The pressure at which CoNiRuSi6 (Imm2) attains a prescribed density

At which pressure does CoNiRuSi6 (Imm2) reach a density of 5.29 g/cm³, within 0.02 g/cm³? This is answered with MACE-MPA-0 calculations in MACE 0.3.16. Only the settings 0, 3, 6 and 9 GPa are available for calculation.

The first run, at 0 GPa, gives 5.15 g/cm³. The last result was too low. The relevant physical fact is that pressure raises the density. Accordingly, 3 GPa was chosen next. This run gave 5.24 g/cm³. Drawing a straight line through the last two runs gives about 4.7 GPa. At 6 GPa, the nearest available setting, the result is 5.32 g/cm³. The search ends without a setting that meets the tolerance. The two neighbouring settings 3 GPa and 6 GPa bracket the target of 5.29 g/cm³. Their results both lie outside the tolerance. The closest result is 5.32 g/cm³, obtained with 6 GPa. Interpolating linearly between them gives about 4.9 GPa.